### Search among films with (111) faces that contain fluorine for a given ionisation energy

Target: an ionisation energy of 7.743 eV, within 0.060 eV, among 9 films with (111) faces that contain fluorine. Each candidate is calculated in turn with PBEsol in VASP. Earlier calculations give the following values of band gap for the candidates.

| candidate | crystal structure | film | band gap (eV) |
|---|---|---|---|
| SnF2(111) | fluorite | 6.7 Å | 3.81 |
| SrF2(111) | fluorite | 6.6 Å | 6.41 |
| Si4F(111) | – | 13 Å, H-capped, F at the surface | 0.69 |
| Ca3Cl2F4(111) | – | 9 Å, Cl at the surface | 5.61 |
| CaF2(111) | fluorite | 15.6 Å | 6.84 |
| Ca3Br2F4(111) | – | 9 Å, Br at the surface | 4.33 |
| PbF2(111) | fluorite | 10.2 Å | 4.14 |
| Ge4F(111) | – | 13 Å, H-capped, F at the surface | 0.16 |
| Si3F(111) | – | 9 Å, H-capped, F at the surface | 0.76 |

Previous results for films with (111) faces that contain fluorine indicate that a larger band gap mostly comes with a higher ionisation energy. Candidates were chosen with this in mind.

First candidate: Ge4F(111). Result: 7.039 eV.

Too low. Next comes Si3F(111), whose band gap is larger (0.76 eV). Result: 6.584 eV.

For Si3F(111), the result went the wrong way, contrary to expectation from the band gap. Other factors evidently play a part. The search is continued. To bring the result up, PbF2(111) is calculated next, with a larger band gap of 4.14 eV. It gives 6.583 eV.

Contrary to the rule of thumb, the value for PbF2(111) lies further from the target. Evidently more than the band gap matters. The search proceeds. Since the last value falls short of the target, a candidate with a larger band gap is chosen. SrF2(111) (6.41 eV) gives 7.707 eV.

The crystal sought has been found.